The aim is to find, among 9 films with (110) faces, one with a net spin moment per atom of 1.0 μB, to within 0.1 μB. The net spin moment per atom is calculated with optB86b-vdW in VASP 6.6.1, one candidate at a time. Before the calculations, the structures were relaxed using PBEsol. The table sets out the density of states near the Fermi level of every candidate, as known from earlier calculations.

\begin{tabular}{lrrr}
\hline
candidate & crystal structure & film & DOS within 0.2 eV of the Fermi level (states/eV per atom) \\
\hline
FeCo2NiB2(110) & Fmm2 & 7.2 Å & 0.9 \\
FeNi(110) & P4/mmm & 8.7 Å & 0.9 \\
MnCo2Si(110) & – & 8 Å, Co at the surface & 0.7 \\
MnAlCoSn(110) & – & 8 Å, Sn at the surface & 0.7 \\
Mn2Fe2Co(110) & C2/m & 11.1 Å & 1.5 \\
MnCo(110) & CsCl type & 7.9 Å & 1.2 \\
MnCoRhSi(110) & – & 8 Å, Rh at the surface & 0.6 \\
MnAl2Co(110) & – & 8 Å, Al at the surface & 0.8 \\
MnFeCoPt(110) & P4mm & 8.0 Å & 0.9 \\
\hline
\end{tabular}

The choice is guided by earlier results for films with (110) faces: where the density of states near the Fermi level is higher, the net spin moment per atom is mostly larger too.

1. First comes FeNi(110). Its net spin moment per atom is 1.7 μB.
2. That is too high. The next candidate has a lower density of states near the Fermi level: MnCo2Si(110) (0.7 states/eV per atom), which gives 1.1 μB.

The result for MnCo2Si(110), 1.1 μB, meets the target of 1.0 μB.